### Search over biaxial strain in the (0001) plane for a chosen volume per atom of Al5GaAs3P3 (P3m1)

Aim of these runs: find the biaxial strain in the (0001) plane at which the volume per atom of Al5GaAs3P3 (P3m1) comes to 21.091 Å³ within 0.060 Å³. Method: GFN1-xTB, program: tblite. Runs are possible at -2, -1, 0, +1 and +2 % only, so I have to work with those points.

Run 1, at 0 %, gives 21.710 Å³.

The last result is too high, and stretching a crystal usually gives it more volume. I therefore chose -1 % as the next setting. Result: 21.405 Å³.

Drawing a straight line through the last two results, I expect the target near -2.0 %. I run the closest setting, -2 %, and get 21.103 Å³.

Close enough to 21.091 Å³. I stop the search after three runs.